This search determines the strain along [010] under uniaxial stress that brings the volume per atom of Co5Pd3 (C2/m) to 12.47 Å³ (tolerance 0.01 Å³). Each run is a PET-OMat-S calculation in UPET. Runs are available only at -4.5, -3, -1.5 and 0 %.

Run 1 at 0 %: 12.74 Å³. The result so far is too high. Since stretching a crystal usually gives it more volume, the next run uses -1.5 %, which gives 12.65 Å³.

A linear estimate from the last two runs puts the target near -4.5 %. The closest setting available is -4.5 %, and it yields 12.47 Å³. The result matches the target of 12.47 Å³ within the tolerance, so the search stops after three runs.